Task: among 10 films that contain titanium, find one with a density of states near the Fermi level of 1.14 states/eV per atom, within 0.03 states/eV per atom. Each candidate is calculated in turn with PBEsol in the unnamed plane-wave code. The mean nearest-neighbour distance of every candidate is known from earlier calculations. Here they are.

| candidate | crystal structure | film | mean nearest-neighbour distance (Å) |
|---|---|---|---|
| Ti2GaC(11-20) | P6_3/mmc | 4.6 Å | 2.1929 |
| TiAlRu2(110) | P4/mmm | 10.7 Å | 2.5700 |
| Zr2Ti3W5C10(11-20) | – | 8 Å, Zr at the surface | 2.0839 |
| TiAl(010) | C2/m | 7.3 Å | 2.6695 |
| TiSi2(001) | Fddd | 4.2 Å | 2.4661 |
| Hf2Ti2NbN5(010) | Imm2 | 6.6 Å | 2.1101 |
| TiGaNi(10-10) | P-62m | 17.4 Å | 2.4571 |
| LaTiO3(100) | Pnma | 11.2 Å | 2.0436 |
| LaTiGe2(001) | Cmcm | 6.2 Å | 2.7072 |
| TiAl2(100) | Cmmm | 5.9 Å | 2.7376 |

The rule for films that contain titanium is simple. A larger mean nearest-neighbour distance mostly comes with a higher density of states near the Fermi level. So mean nearest-neighbour distance guides the search.

Hf2Ti2NbN5(010) is calculated first. Its density of states near the Fermi level is 0.43 states/eV per atom. The result is below the target. We pick a crystal with a larger mean nearest-neighbour distance. This is LaTiGe2(001), at 2.7072 Å. It gives 1.26 states/eV per atom. A linear estimate from the last two results gives a mean nearest-neighbour distance of about 2.6209 Å. The closest remaining candidate is TiAl(010) (2.6695 Å). Its result is 0.94 states/eV per atom. Answer: none. After three runs, the wanted mean nearest-neighbour distance should fall between 2.6695 Å and 2.7072 Å. None of the remaining candidates has a mean nearest-neighbour distance in that interval. The nearest result was LaTiGe2(001)'s, at 1.26 states/eV per atom.